Using PBEsol in VASP, I search for the strain along [001] under uniaxial stress that gives Al4Ni3Cu (P4/mmm) a mean nearest-neighbour distance of 2.4858 Å, with a tolerance of 0.0005 Å. Calculations can be run at -1.5, 0, +1.5 and +3 %, but not at values in between or beyond these.

The run at +3 % comes first and gives 2.4950 Å. So far the result has been too high. Stretching a crystal usually moves its atoms apart, which is why I chose 0 % for the next run. The result was 2.4886 Å.

A linear estimate from the last two runs puts the target near −1.3 %, so I run at −1.5 %, the closest setting available. It gives 2.4859 Å. This result is close enough to the target of 2.4858 Å, and I end the search after three runs.